## Finding a crystal with a target band gap among crystals of space group P3m1 that contain sulfur

To find which of 15 crystals of space group P3m1 that contain sulfur has a band gap of 0.949 eV, within 0.060 eV, we run PBE+D3(BJ) calculations in Quantum ESPRESSO 7.5 on one candidate at a time. Each candidate's mean atomic mass is already available:

```
candidate    mean atomic mass (u)
Mg6SeS5                      32.1
Ga8Te2Se3S3                  71.6
Ga3InSe3S                    74.1
Al8Te2Se3S3                  50.3
In8Te2Se3S3                  94.2
Ga3InS4                      56.5
Al2In2Se3S                   69.1
AlGa4In3S8                   56.7
Sn3SeS5                      66.2
GaIn5Se5S                    89.2
Zn6SeS5                      52.6
Al4SeS3                      35.4
Al4Te2SeS                    59.3
Sn3Se4S2                     81.8
MgZnCdS3                     49.7
```

We can use a trend from earlier results: in crystals of space group P3m1 that contain sulfur, a higher mean atomic mass usually comes with a smaller band gap.

First comes AlGa4In3S8: 1.224 eV. Since the value is too high, the next candidate has a higher mean atomic mass: Sn3SeS5 with 66.2 u, giving 0.741 eV. The last two results give a linear estimate of about 62.1 u for the mean atomic mass. Of the remaining crystals, Al4Te2SeS, at 59.3 u, is nearest, and it gives 0.912 eV. This crystal meets the target within the tolerance, and the search ends after three runs.